Which biaxial strain in the (110) plane gives SrSi2 (I4_1/amd) the wanted in-plane stress

This search looks for the biaxial strain in the (110) plane at which the in-plane stress of SrSi2 (I4_1/amd) comes to 3.714 GPa, within 0.400 GPa, using PET-OMat-S in UPET. We can run calculations only at -3, -1.5, +1.5 and +3 %.

At −3 %, the first calculation yields −4.570 GPa. The value so far is too low. Since more stretching needs more tensile stress, the search moves to −1.5 %, which gives −2.141 GPa.

A linear estimate from the last two runs puts the target near +2.1 %. We run at +1.5 %, the closest available setting, and obtain 1.784 GPa. A straight line through the last two runs reaches the target at about +3.0 %. The nearest available setting is +3 %, which gives 3.477 GPa. With the result inside the tolerance around the target of 3.714 GPa, the search finishes after four runs.